The task is to find the shear strain between [1-100] and [11-20] giving Al2SbP (R3m) a band gap of 0.30 eV, to within 0.01 eV. Runs are done with PBEsol in SIESTA. The available settings are limited to 0, +1.2, +2.4 and +3.6 %.

Run 1 at +1.2 % gives 0.36 eV. This is too high, and one run does not show which way to go, so a second run follows at +2.4 %. It gives 0.30 eV. The target, 0.30 eV, is met within tolerance. Search complete.